The question is which of 15 point defects in crystals that contain strontium has a change in volume per atom within 0.1 % of -2.1 %. SevenNet-0+D3(BJ) calculations in SevenNet are done for one candidate at a time. For each candidate, the distance to the site's neighbours is already known from earlier calculations and is shown in the table.

\begin{tabular}{lrrr}
\hline
candidate & crystal structure & defect & mean distance to neighbours (Å) \\
\hline
BaSrTi2O6 & Imm2 & V-doped, cell of 40 atoms & 1.9735 \\
Ba3Sr3P4O16 & C2/m & N-doped, cell of 26 atoms & 1.6256 \\
Sr3As2O8 & R-3m & Ge-doped, cell of 26 atoms & 1.7597 \\
SrC2 & I4/mmm & Y-doped, cell of 24 atoms & 2.7204 \\
SrF2 & fluorite & Ca-doped, cell of 24 atoms & 2.4363 \\
BaSrNiWO6 & F-43m & La-doped, cell of 40 atoms & 2.7647 \\
SrCaTi2O6 & Cmcm & 12.5\% Fe & 1.9962 \\
Sr3Ti2O7 & I4/mmm & Fe-doped, cell of 24 atoms & 1.9680 \\
BaSr7Ti8O24 & Pm-3m & La-doped, cell of 40 atoms & 2.7168 \\
Sr3PbO & Pm-3m & F-doped, cell of 35 atoms & 2.6942 \\
SrS & rock salt & O-doped, cell of 32 atoms & 2.8087 \\
Sr2HfTiO6 & I4/m & N-doped, cell of 30 atoms & 1.9787 \\
Cs2SrV4O12 & P4/mmm & 4.17\% F & 1.9765 \\
SrSnO3 & Pnma & Zr-doped, cell of 40 atoms & 2.1034 \\
SrTiO3 & cubic perovskite & N-doped, cell of 40 atoms & 1.9078 \\
\hline
\end{tabular}

Among point defects in crystals that contain strontium, a larger distance to the site's neighbours has mostly gone together with a smaller change in volume per atom in earlier results, and the choice was made accordingly.

The first calculation is for Ge-doped Sr3As2O8 and gives 0.2 %. The result is too high, so a crystal with a larger distance to the site's neighbours is chosen next: F-doped Sr3PbO, with 2.6942 Å. It gives 1.0 %. The result for F-doped Sr3PbO moved away from the target, against the rule of thumb. The distance to the site's neighbours therefore does not determine the result alone. Since the value is too high, the next candidate should have a larger distance to the site's neighbours. O-doped SrS (2.8087 Å) is chosen and gives -2.2 %. Since the result agrees with -2.1 %, this crystal is the one that was looked for.